The question addressed here is which of 14 crystals of space group Pmm2 that contain nitrogen reaches a density of 5.770 g/cm³, allowing a deviation of 0.300 g/cm³. Candidates were calculated singly with PBE in Quantum ESPRESSO. The mean atomic mass is available for all candidates and is tabulated here.

| candidate | mean atomic mass (u) |
|---|---|
| AlIn3Sb3N | 93.8 |
| Nb2CN | 53.0 |
| Ti3Mo5N8 | 46.0 |
| Ga3InSbN3 | 61.0 |
| TaMoN2 | 76.2 |
| HfWN2 | 97.6 |
| VWCN | 65.2 |
| NbMoN2 | 54.2 |
| Sc3GaN4 | 32.6 |
| YSc2InN4 | 43.7 |
| WMoSiN | 80.5 |
| Ta2NbAlCN3 | 67.0 |
| TaNb3C2N2 | 64.0 |
| NbWCN | 75.7 |

Within crystals of space group Pmm2 that contain nitrogen, the mean atomic mass and the density have mostly risen together in earlier results, those with a higher mean atomic mass having a higher density. The next candidate is chosen accordingly.

1. Starting with NbMoN2, the result is 8.554 g/cm³.
2. To lower the result, a candidate with a lower mean atomic mass is needed. YSc2InN4, at 43.7 u, gives 5.712 g/cm³.

This is the crystal that was looked for, and the search concludes after two runs.